The biaxial strain in the (010) plane at which NbPt4W6Mo (Pm) has a density of 18.6 g/cm³ (tolerance 0.1 g/cm³) is determined from a series of PBEsol calculations with VASP. Calculations are available only at -1, 0, +1 and +2 %.

The first run, at 0 %, gives 18.4 g/cm³.

It is known that stretching a crystal usually lowers its density. As the value so far is too low, the search continued with -1 %. The result was 18.6 g/cm³.

This meets the target within the tolerance. No further runs were made.